The target is a maximum gap near the Fermi level of 1.261 eV, within 0.100 eV. The candidates are 10 point defects in crystals that contain silicon. They are calculated one after the other with r2SCAN in VASP 6.6.1.

Below are the candidates with their distance to the site's neighbours, taken from earlier calculations.

```
candidate  crystal structure                      defect  mean distance to neighbours (Å)
SiGe                   I-4m2                    16.7% As                             2.47
Ca3SiO                  Imma  Bi-doped, cell of 40 atoms                             3.42
Si3Ge3N8                R-3m   C-doped, cell of 28 atoms                             1.95
ZrSiC2                  P3m1  Hf-doped, cell of 32 atoms                             2.13
ZrSiO4              I4_1/amd                      25% Sc                             2.23
Mg2Si           antifluorite  Ag-doped, cell of 48 atoms                             2.77
SiC                 wurtzite   H-doped, cell of 48 atoms                             2.10
BeSiAs2                I-42d  Se-doped, cell of 32 atoms                             2.39
Si2Ge                     Pm  Sb-doped, cell of 24 atoms                             2.59
SiO2                  P3_221   N-doped, cell of 27 atoms                             1.71
```

For point defects in crystals that contain silicon, distance to the site's neighbours and maximum gap near the Fermi level mostly move in opposite directions in earlier results. A larger distance to the site's neighbours thus points to a smaller maximum gap near the Fermi level. This rule is limited to point defects in crystals that contain silicon.

N-doped SiO2 is calculated first and gives 3.881 eV.

Above target. We move to a larger distance to the site's neighbours and calculate SiGe with 16.7% As, at 2.47 Å. This gives 0.645 eV.

A linear estimate from the last two results points to a distance to the site's neighbours of about 2.33 Å. The closest candidate left is Se-doped BeSiAs2, with 2.39 Å. Its result is 1.076 eV.

The result is below the target, so we pick a crystal with a smaller distance to the site's neighbours. This is Hf-doped ZrSiC2, with 2.13 Å. It yields 1.075 eV.

With Hf-doped ZrSiC2, the value went the wrong way. The distance to the site's neighbours alone does not decide the outcome. We go on. Since the result is too low, the next choice is H-doped SiC, with a smaller distance to the site's neighbours of 2.10 Å. The calculation gives 1.322 eV.

This crystal is the one we were looking for. The search ends after five runs.